Matching a set formation energy within a group of crystals of space group Pmma

There are 10 crystals of space group Pmma to choose from. We look for one with a formation energy of -3.212 eV/atom, within 0.070 eV/atom. The formation energy is calculated with r2SCAN in VASP 6.6.1, one candidate at a time. Previous calculations provide the mean nearest-neighbour distance for all candidates. They are listed in the following table.

```
candidate   mean nearest-neighbour distance (Å)
LuInCo2                                  2.5688
TiPt                                     2.7420
NbPt                                     2.7839
LaGeNO2                                  2.0543
Li2BiSbTe4                               2.9859
NbNi                                     2.6192
TaPt                                     2.7891
VPt                                      2.6661
ZrSiO4                                   1.7226
BaCuO2                                   2.1260
```

We know something about crystals of space group Pmma from earlier results. Their mean nearest-neighbour distance and formation energy mostly rise together. So a candidate with a larger mean nearest-neighbour distance likely has a higher formation energy. LaGeNO2 is calculated first. Its formation energy is -2.060 eV/atom. The result is above the target. The next candidate should have a smaller mean nearest-neighbour distance. We take ZrSiO4, whose mean nearest-neighbour distance is 1.7226 Å. It gives -3.192 eV/atom. The result is close enough to the target. This crystal is the answer.